**Adjusting biaxial strain in the (11-20) plane to reach a chosen in-plane stress in CuAuSnBi (P3m1)**

The aim of this search is to find the biaxial strain in the (11-20) plane at which the in-plane stress of CuAuSnBi (P3m1) reaches 1.526 GPa, within 0.200 GPa. Each setting is checked by a calculation with PBE in CP2K 2026.2. No runs can be made between the listed settings, which are -2, -1, +1 and +2 %.

The initial run is made at +1 % and returns 0.872 GPa.

The value obtained so far is too low. Because more stretching needs more tensile stress, the search moves to +2 %, which gives 1.664 GPa.

This meets the target within the allowed tolerance, and the search ends with two runs in total.